**Finding a wanted band gap among crystals that contain fluorine**

Find one of 10 crystals that contain fluorine whose band gap is 9.08 eV, within 0.30 eV. You compute the candidates one after another using r2SCAN in Quantum ESPRESSO 7.5. You start from structures that were already relaxed with PBEsol. Here is the known mean atomic mass of each candidate.

```
candidate         structure  mean atomic mass (u)
MgZnNF                 P3m1                    31
YF3               ReO3 type                    36
Hg3NF3                Pm-3m                    96
MgF2               fluorite                    21
Cs2MgH2F2            I4/mmm                    47
BaLiF3     cubic perovskite                    40
AlF3              ReO3 type                    21
CsF               rock salt                    76
MnF2                 rutile                    31
BeF2                 P3_121                    16
```

We pick candidates with a simple rule that holds for crystals that contain fluorine: a higher mean atomic mass usually comes with a smaller band gap.

You start with MgF2, which gives 7.36 eV. Since the value falls short of the target, BeF2 comes next, with a lower mean atomic mass of 16 u. It gives 9.29 eV. That matches the target of 9.08 eV, and the search ends after two runs.